## Searching crystals that contain gallium for a target band gap

This part of the data set looks for a crystal among 11 crystals that contain gallium whose band gap is 0.599 eV, to within 0.080 eV. Candidates are calculated one after the other with r2SCAN+D3(BJ) in GPAW. The calculations start from crystal structures that had previously been relaxed with PBEsol. Each candidate's mean atomic mass was already known, and these values are collected below.

```json
[
  {"candidate": "Al2GaAsP2", "structure": "Imm2", "mean atomic mass (u)": 43.4},
  {"candidate": "SrAl2Ga2", "structure": "Imm2", "mean atomic mass (u)": 56.2},
  {"candidate": "GaAlSb2", "structure": "Cm", "mean atomic mass (u)": 85.1},
  {"candidate": "Ga2InP3", "structure": "P3m1", "mean atomic mass (u)": 57.9},
  {"candidate": "LaGa2", "structure": "P6/mmm", "mean atomic mass (u)": 92.8},
  {"candidate": "GaAlP2", "structure": "Cm", "mean atomic mass (u)": 39.7},
  {"candidate": "GaInSe3", "structure": "R32", "mean atomic mass (u)": 84.3},
  {"candidate": "Ga2AsP", "structure": "P-4m2", "mean atomic mass (u)": 61.3},
  {"candidate": "Al2GaInSb2As2", "structure": "Fmm2", "mean atomic mass (u)": 79.0},
  {"candidate": "Al4GaN5", "structure": "Imm2", "mean atomic mass (u)": 24.8},
  {"candidate": "AlGa2As2P", "structure": "P3m1", "mean atomic mass (u)": 57.9}
]
```

Since earlier results for crystals that contain gallium show that those with a higher mean atomic mass mostly have a smaller band gap, the mean atomic mass served as a guide in choosing the next candidate. The search begins with Ga2AsP, and the calculation gives 1.540 eV. The result is too high. A crystal with a higher mean atomic mass is chosen next, namely Al2GaInSb2As2, with 79.0 u, and the calculation gives 0.621 eV. That result matches the target of 0.599 eV, so this crystal is the one that was sought.